It was to be found which of 8 crystals that contain indium reaches a band gap of 2.333 eV, within 0.100 eV. For this, the candidates were calculated one at a time with r2SCAN, using VASP 6.6.1. The calculations were done on structures that had previously been relaxed with PBEsol.

The mean atomic mass is already known for every candidate and is listed below:

```
candidate      structure  mean atomic mass (u)
In2BiP               R3m                 117.4
Ga3InAsN3             Cm                  55.1
Sc2GaInSi4O14         C2                  27.8
KInH2O2               Pm                  31.3
Al4GaInN6             Cm                  31.4
ScZnInO4             R3m                  41.3
SmInRh2Bi           I4mm                 136.0
Sc2Al2InN5           R3m                  32.9
```

Earlier results for crystals that contain indium show that those with a higher mean atomic mass mostly have a smaller band gap, and this was used to guide the choice of candidates. A value of 0.000 eV was obtained for Ga3InAsN3, the first candidate. To bring the result up, Sc2GaInSi4O14 was taken next, as its mean atomic mass of 27.8 u is lower. It gave 4.558 eV. By a linear estimate through the last two results, the target lies at a mean atomic mass of about 41.1 u. Among the remaining candidates, ScZnInO4 is closest, at 41.3 u, and gave 2.361 eV. The target of 2.333 eV is met within the tolerance, so this crystal is the one that was sought.